**Tuning the mean nearest-neighbour distance of Ni2Pt2Si3Ge (Pm) by pressure**

Which pressure gives Ni2Pt2Si3Ge (Pm) a mean nearest-neighbour distance of 2.3395 Å, within 0.0020 Å? Runs with PET-MAD-S 1.6 in UPET settle it. Calculations can be done at 0, 2.5, 5, 7.5 and 10 GPa and at no other setting.

The first run, at 0 GPa, gives 2.3565 Å.

The value so far is too high. Since pressure usually brings the atoms closer together, the next setting is 2.5 GPa. It gives 2.3474 Å.

A straight line through the last two runs reaches the target at about 4.7 GPa. The nearest available setting is 5 GPa, which gives 2.3389 Å.

Close enough to the target. Search finished after three runs.